# Tuning the volume per atom of IrO2 (rutile) by changing the pressure

Suppose we need the volume per atom of IrO2 (rutile) to be 10.936 Å³, to within 0.010 Å³. At which pressure does that happen? Calculations with PBE in VASP 6.6.1 can tell us. Keep in mind that runs can only be done at the following settings: 0, 1.5, 3 and 6 GPa.

The first calculation, at 0 GPa, gives 10.958 Å³. So far the value is too high. Since pressure lowers the volume per atom, the next setting should lie on the side this points to, so we try 3 GPa. It gives 10.837 Å³. Because the target sits between the values at 0 GPa and 3 GPa, the next setting is 1.5 GPa, which yields 10.896 Å³. Here no available setting hits the target. Between 0 GPa and 1.5 GPa, two neighbours, the results fall on either side of 10.936 Å³, and both miss the tolerance. The nearest result comes from 0 GPa: 10.958 Å³. A straight-line estimate puts the target at about 0.5 GPa.

To keep track of what we did, the next table gathers each run in the order it was made.

```
pressure (GPa)  volume per atom (Å³)
0                             10.958
3                             10.837
1.5                           10.896
```